# Effective hole mass screening of crystals that contain indium against a target value

This section searches 16 crystals that contain indium for one with an effective hole mass of 0.16 mₑ within 0.02 mₑ. Each candidate's effective hole mass is calculated in turn with PBEsol, using Quantum ESPRESSO.

Earlier calculations give the following values of band gap for the candidates.

| candidate | structure | band gap (eV) |
|---|---|---|
| AlGa4InP6 | Cm | 1.24 |
| Sc3InN4 | C2/c | 1.01 |
| AlGa9In2N12 | Cm | 1.50 |
| ScIn2BN4 | Cm | 0.65 |
| In5BP6 | Cm | 0.57 |
| Al4InSb5 | R3m | 0.80 |
| GaIn5As2P4 | P1 | 0.36 |
| Ga2In2AsP3 | Amm2 | 0.55 |
| AlGaInP3 | Cm | 1.42 |
| Ga5In3N8 | Pm | 0.75 |
| GaIn4BN6 | Cm | 0.60 |
| ScAlIn2N4 | P3m1 | 0.97 |
| Sc2AlInN4 | Imma | 0.66 |
| Al2In3As4P | Cm | 0.53 |
| GaInB2N4 | Cm | 1.91 |
| AlGa4InN6 | Cm | 1.40 |

In earlier work on crystals that contain indium, those with a larger band gap were mostly found to have a larger effective hole mass. Candidates are picked with this in mind.

A first calculation, for Ga5In3N8, returns 0.26 mₑ. This is too high, so a crystal with a smaller band gap comes next: Al2In3As4P, whose band gap is 0.53 eV. It gives 0.11 mₑ. Linear estimate from the last two results: band gap about 0.60 eV. Closest remaining candidate: GaIn4BN6, at 0.60 eV. Result: 0.24 mₑ. The result lies above the target. The next choice, Ga2In2AsP3, has a smaller band gap of 0.55 eV and gives 0.12 mₑ. With the value below the target, a candidate with a larger band gap is needed, and In5BP6 (0.57 eV) gives 0.18 mₑ. That matches the target of 0.16 mₑ to within tolerance, so this crystal is the one sought, found after five runs.